For PtS2 (CdI2 type), we search for the biaxial strain in the (0001) plane that gives an in-plane stress of 3.77 GPa within 0.40 GPa, using PBE+D3(BJ) in GPAW 26.7.0. The data set contains runs at -1.6, -0.8, +0.8 and +1.6 % only.

A first run at -0.8 % returns -1.97 GPa. The value so far is too low. Since more stretching needs more tensile stress, the search moves to +1.6 %, which gives 3.85 GPa. With this result inside the tolerance, the search is complete.